Which of 11 crystals of space group Immm that contain ruthenium has a bulk modulus of 245.03 GPa, within 4.00 GPa? We calculate the bulk modulus one candidate at a time with PET-OMat-S in UPET. Previously calculated mean nearest-neighbour distances of the candidates are given below.

```
candidate,mean nearest-neighbour distance (Å)
Ni3Ru2Si10,2.3685
Ni2RuSi6,2.3675
Co2RuSi6,2.3531
CoRu2Si6,2.3300
Pt4Ru,2.7337
AlRu3,2.5306
Ru2MoSi6,2.5075
NiRu2,2.6073
Hf2NiRu,2.7561
MnNi5PtRu,2.5371
Ni4RuSi10,2.3494
```

Among crystals of space group Immm that contain ruthenium, a larger mean nearest-neighbour distance has mostly gone with a higher bulk modulus in earlier results, and this guides the search.

The first candidate, Co2RuSi6, gives 170.48 GPa. The value is too low. NiRu2, with a larger mean nearest-neighbour distance (2.6073 Å), gives 250.98 GPa. To lower the result, the next candidate has a smaller mean nearest-neighbour distance: AlRu3 at 2.5306 Å, yielding 242.74 GPa. This is the crystal sought, found after three runs.